The task is to find the pressure at which the volume per atom of K3Bi (Fm-3m) reaches 37.33 Å³, within 0.20 Å³, using MACE-MPA-0 calculations in MACE 0.3.16. Only the settings 0, 0.5, 1 and 1.5 GPa were available for the runs.

The first run, at 0 GPa, gives 40.12 Å³. So far the result is too high, and because pressure lowers the volume per atom, the search moves to 0.5 GPa. There the calculation gives 38.63 Å³. The last two runs, joined by a straight line, point to about 0.94 GPa. The run is made at 1 GPa, the nearest available setting, with a result of 37.44 Å³. Here the target of 37.33 Å³ is met within the tolerance, after three runs in total.